At which biaxial strain in the (11-20) plane does the minimum direct gap of Ba2TeO (R-3m) reach 2.362 eV, within 0.004 eV? Calculations with HSE06@PBE in GPAW 26.7.0 answer this. Structure relaxation was done with PBE prior to the calculations listed here. The data set covers -0.75, 0, +0.75 and +1.5 % and no other settings.

The search begins at 0 %, with a result of 2.350 eV. The result is below the target. A second run at -0.75 % shows the direction. It gives 2.361 eV. The target is met within the tolerance. The search ends after two runs.